At which pressure does the mean nearest-neighbour distance of P3N5 (Imm2) come to 1.648 Å, within 0.001 Å? I used r2SCAN calculations in VASP 6.6.1 to find out. I can only run the calculation at the following settings: 0, 4, 8 and 16 GPa.

The first run, at 0 GPa, gives 1.658 Å. The current value is too high. From physics, pressure usually brings the atoms closer together. The next setting is therefore 8 GPa, and there the value is 1.648 Å. That result lies close enough to the target of 1.648 Å, and the search stops after two runs.